At which biaxial strain in the (001) plane does the density of La3NbO7 (Cmcm) reach 6.709 g/cm³, within 0.010 g/cm³? Calculations with PBEsol in Quantum ESPRESSO 7.5 answer this. Only the values -3.6, -2.4, -1.2 and 0 % can be sampled in the calculations.

We start at 0 %. The result is 6.405 g/cm³. The value is too low at this point. We moved to −1.2 %, since stretching a crystal usually lowers its density. The new value is 6.505 g/cm³. A straight line through the last two runs reaches the target at about −3.6 %. The nearest available setting is −3.6 %, which gives 6.703 g/cm³. The result is within the tolerance, so the search stops. In total we made three runs.